Among 15 crystals of space group R-3 that contain oxygen, the aim was to find one with a volume per atom of 15.2 Å³ within 0.2 Å³. The volume per atom was calculated for one candidate at a time with PET-OMAD-S+D3(BJ) in UPET.

Known values of the mean atomic mass for all candidates were as follows.

```
candidate  mean atomic mass (u)
Si3GeO8                      24
CaZnC2O6                     23
CdTiO3                       42
ZnGeO3                       37
CaTiO3                       27
MgSiO3                       20
MgSnO3                       38
GaInO3                       47
GeSn3O8                      46
Li2NbBiO6                    41
Ba2TaBiO6                    76
TiZnO3                       32
BaZrB2O6                     35
MgTiO3                       24
AlGaO3                       29
```

Among crystals of space group R-3 that contain oxygen, earlier results showed that the volume per atom was mostly larger where the mean atomic mass was higher, and candidates were chosen accordingly. The initial candidate, Si3GeO8, gave a volume per atom of 7.6 Å³. Since the value fell short of the target, the next candidate had a higher mean atomic mass. This was Ba2TaBiO6 (76 u), which gave 15.3 Å³. This crystal met the requirement, and the search ended after two runs.